At which pressure does the volume per atom of TiTaRu2 (Heusler) attain 15.183 Å³, within a tolerance of 0.040 Å³? This question is addressed by revPBE calculations in SIESTA. In the present work, only the settings 0, 3, 6 and 12 GPa were accessible to calculation.

The first run, at 0 GPa, gives 15.569 Å³. The current value is too high. As pressure lowers the volume per atom, the appropriate next setting is 6 GPa, for which the calculation returned 15.188 Å³. The value thus meets the target of 15.183 Å³ within the stated tolerance, and the search ends here after two runs.